### Looking through crystals that contain indium for the band gap we are after

The search runs over 12 crystals that contain indium. The target band gap is 1.20 eV, within 0.07 eV. One candidate at a time gets an LAK calculation in VASP 6.6.1. All structures had already been relaxed with r2SCAN. The values here were calculated on those structures. Each candidate comes with a known mean atomic mass. The table shows these values.

| candidate | structure | mean atomic mass (u) |
|---|---|---|
| NaInSe2 | R-3m | 73.94 |
| Y3Sc2InN6 | P2/m | 46.29 |
| InAuTe2 | R3m | 141.75 |
| LiIn | R-3m | 60.88 |
| AlGaInSb3 | P6_3mc | 96.13 |
| YSc2In2N5 | Imm2 | 47.85 |
| InAg2 | Cm | 110.19 |
| GaIn6As2P5 | I4mm | 75.95 |
| In2Ni3Sb2 | C2/m | 92.75 |
| GaInAsP | Cm | 72.61 |
| AlGa3InAs4P | Cm | 68.16 |
| GaIn3Se4 | I-42m | 91.26 |

Earlier results for crystals that contain indium show a trend. Those with a higher mean atomic mass mostly have a smaller band gap. We use this to guide the choice.

We start with LiIn. The result is 0.00 eV.

That is too low. So we want a crystal whose mean atomic mass is lower. We take Y3Sc2InN6, with a mean atomic mass of 46.29 u. It gives 1.19 eV.

That result falls inside the tolerance. The search ends here with this crystal, after two runs.